Using PBE in VASP 6.6.1, runs on TiMn2 (P6_3/mmc) are made at several values of biaxial strain in the (0001) plane until the density comes to 6.78 g/cm³, within 0.01 g/cm³. The accessible settings are limited to -2, -1, 0, +1 and +2 %, and the answer is therefore confined to these values.

The series began at 0 %, with a result of 6.93 g/cm³.

Given that stretching a crystal usually lowers its density, a value that is too high indicates on which side the next setting should lie. Accordingly, +1 % was chosen and gave 6.86 g/cm³.

A linear estimate from the last two results places the target near +2.1 %. The run at +2 %, the closest setting available, gave 6.78 g/cm³.

The result agrees with the target of 6.78 g/cm³ within the tolerance, so no further runs are needed. The search took three runs.